Screening of crystals with the zinc-blende structure that contain selenium for a chosen value of the density

Using Quantum ESPRESSO at the PBEsol level, I search 8 crystals with the zinc-blende structure that contain selenium for a density of 5.6 g/cm³, with a tolerance of 0.1 g/cm³, calculating one candidate at a time.

The mean atomic mass is already known for every candidate and is listed below.

```
candidate  mean atomic mass (u)
ZnSe                      72.18
PbSe                     143.09
BeSe                      43.99
CuSe                      71.26
PdSe                      92.70
MgSe                      51.64
HgSe                     139.78
AgSe                      93.42
```

In earlier results for crystals with the zinc-blende structure that contain selenium, candidates with a higher mean atomic mass mostly showed a higher density. I choose the next candidate accordingly.

A first calculation for HgSe yields 8.0 g/cm³.

The value lies above the target, so I select ZnSe, with a lower mean atomic mass of 72.18 u. I find 5.4 g/cm³.

With the result below the target, I move to PdSe, whose mean atomic mass of 92.70 u is higher. The calculation gives 7.0 g/cm³.

I stopped the search once no untried candidate remained with mean atomic mass between 72.18 u and 92.70 u, the range implied by my results and by the search rule. In total I made three runs. The closest I came was ZnSe's 5.4 g/cm³.